Among 15 crystals that contain oxygen, one with an effective electron mass of 0.335 mₑ, within 0.060 mₑ, is sought. Each candidate gets its own BLYP calculation in SIESTA 5.4.2.

The candidates, with band gap as known from earlier calculations:

| candidate | structure | band gap (eV) |
|---|---|---|
| Ca2HfSnO6 | Amm2 | 2.471 |
| Si2SnO6 | C222 | 2.800 |
| YTaO4 | P2/c | 3.933 |
| KNaTaNbO6 | R3 | 2.157 |
| TaNbO5 | Pmc2_1 | 2.502 |
| NaTaO3 | P4/mbm | 2.159 |
| Hf2AlCuO6 | R3 | 1.934 |
| SrCaTiSnO6 | Pmmm | 2.142 |
| SiGeO4 | P2_1 | 3.490 |
| NaLaHf2O6 | I-42m | 3.657 |
| HfSi2O6 | C222 | 4.915 |
| AlGa2In3Cu6O12 | P-31m | 0.316 |
| LaGa2BiO6 | R3 | 2.379 |
| ScGa2BiO6 | R3 | 2.259 |
| V2CdO6 | C2/m | 2.391 |

Guide for the choice: in earlier results for crystals that contain oxygen, band gap and effective electron mass mostly rise together, a larger band gap with a larger effective electron mass. The first candidate is NaLaHf2O6. Its effective electron mass comes out as 1.742 mₑ. The value lies above the target. A smaller band gap is called for, and SrCaTiSnO6, at 2.142 eV, gives 0.374 mₑ. That matches the target of 0.335 mₑ within the tolerance. Search done after two runs.